Using SevenNet-l3i5 in SevenNet 0.13.0, we look for the biaxial strain in the (001) plane at which TiGa3 (I4/mmm) reaches a mean nearest-neighbour distance of 2.6991 Å, allowing a deviation of 0.0020 Å. It is worth keeping in mind that the runs are limited to a fixed set of settings, namely -0.5, 0, +0.5 and +1 %.

The search begins at 0 %, where the value is 2.6861 Å. Our current result is too low. We know from physics that stretching a crystal usually moves its atoms apart. This points to +1 % as the next setting, and the calculation gives 2.7130 Å. A linear estimate based on the last two runs places the target at roughly +0.48 %. At +0.5 %, the closest setting we can use, the result is 2.6996 Å. With this value inside the tolerance, the search is complete after three runs.